### Tuning the lattice parameter c of Os (hcp) by pressure

This section locates, by PBEsol calculations in SIESTA 5.4.2, the pressure for which the lattice parameter c of Os (hcp) equals 4.3039 Å within 0.0009 Å. Calculations are available only at 0, 2, 4 and 6 GPa.

The first run, at 0 GPa, gives 4.3162 Å. The value so far is too high. Since pressure usually shortens the lattice parameters, the next run used 4 GPa, which gave 4.3042 Å. This value falls within the tolerance, and no further runs are needed.